# Identifying a crystal with the required effective electron mass among crystals that contain indium

Calculations with TASK in GPAW are carried out on 12 crystals that contain indium, one at a time, to find one with an effective electron mass of 0.071 mₑ, within 0.010 mₑ. The crystal structures used in these calculations had previously been relaxed with r2SCAN.

The table below lists the previously calculated band gap for each of the candidates.

| candidate | structure | band gap (eV) |
|---|---|---|
| InP | wurtzite | 1.8 |
| InCu2BS4 | I-4 | 2.1 |
| AlIn2As2P | Imm2 | 1.8 |
| InN | wurtzite | 0.5 |
| Sc2AlInN4 | P4mm | 0.9 |
| In4SbP3 | P-43m | 0.9 |
| In2CdSnAs4 | I-42m | 0.5 |
| In2CdSnP4 | I-42m | 1.5 |
| In2CdSnAs2P2 | Fmm2 | 1.0 |
| Mg2InAgS4 | I-42m | 3.2 |
| KMg2InS4 | I-42m | 4.5 |
| YSc2InN4 | P4mm | 1.3 |

The selection of candidates is guided by earlier results for crystals that contain indium, in which a larger band gap mostly goes with a larger effective electron mass. The first candidate is Mg2InAgS4, whose effective electron mass comes out as 0.323 mₑ. This is too high, so a crystal with a smaller band gap is chosen next: In2CdSnAs2P2, with a band gap of 1.0 eV. It gives 0.070 mₑ. With this result the search is complete after two runs. The crystal matches 0.071 mₑ within the tolerance.